The aim is to find, among 10 crystals of space group P-4m2, one whose minimum direct gap is 2.677 eV to within 0.100 eV. Each candidate is calculated in turn with LDA, using the unnamed code. For each candidate, the mean nearest-neighbour distance from earlier calculations is as follows.

| candidate | mean nearest-neighbour distance (Å) |
|---|---|
| Hf3SnO8 | 2.04 |
| MgZnTe2 | 2.65 |
| Zr3HfO8 | 2.07 |
| Ti2Pt2SiGe | 2.52 |
| GaAlAs2 | 2.43 |
| Zr3HfS8 | 2.52 |
| Zr3HfSe8 | 2.65 |
| GaAlN2 | 1.89 |
| ZrHfS4 | 2.51 |
| ZrTiO4 | 1.97 |

Past results for crystals of space group P-4m2 point the way: a larger mean nearest-neighbour distance has mostly come with a smaller minimum direct gap, and the choice follows from that.

The search begins with ZrHfS4. Its minimum direct gap is 0.663 eV. Too low a value calls for a smaller mean nearest-neighbour distance. The candidate Hf3SnO8, with 2.04 Å, is calculated next and gives 2.725 eV. This is the crystal we were looking for, so the search stops here.